## Screening crystals of space group I4/mmm for a specified density

Among 17 crystals of space group I4/mmm, one is sought whose density lies within 0.40 g/cm³ of 4.44 g/cm³. Each candidate is calculated in turn with PBE in VASP 6.6.1. For each candidate the mean atomic mass is known in advance. The table gives these values.

```
candidate	mean atomic mass (u)
ZrTa2C2	95
B3C4	11
Al2SiF2	24
NbC2	39
InCo2	78
Bi4O	170
Tb2Y2H	99
Ge2Sn	88
GaSi2S2	38
Be5H	8
CuRe2	145
AlAs4	65
GaIn2As3	87
ZnBe2Te2Se	70
BeAg2F4	43
Ca2Zr2N	55
KPd2Se2I	89
```

Earlier results for crystals of space group I4/mmm show that those with a higher mean atomic mass mostly have a higher density. This guides the choice of candidates.

The search starts with Ge2Sn, which gives 6.64 g/cm³. Too high. Moving to a lower mean atomic mass, the search takes AlAs4, whose mean atomic mass is 65 u, and obtains 4.42 g/cm³. The crystal sought has thus been found, and the search is complete.